For Si3N4 (I-43d), the question is what share of Si replaced by Ge gives a band gap of 2.23 eV, within 0.08 eV. Runs at different settings were calculated in VASP 6.6.1 with PBE. No settings other than 0, 16.7, 66.7, 83.3 and 100 % can be used in the calculations.

A first run is made at 100 %, and it gives 1.60 eV.

Since the first result was too low and it came from the setting at the very end of the range, the search had to move in the only direction left. This led to 83.3 %, which gave 1.99 eV.

Drawing a straight line through the last two results puts the target at about 73 %. The closest available setting is 66.7 %, and there the value is 2.37 eV.

Between 66.7 % and 83.3 % there are no further settings to try, and the target of 2.23 eV lies between their results without either being within the tolerance. The closest result is 2.37 eV, obtained with 66.7 %. A straight line between the two points crosses the target at about 73 %.

For reference, the runs described so far are summarised below in the order in which they were done.

```
share replaced (%)  band gap (eV)
100                          1.60
83.3                         1.99
66.7                         2.37
```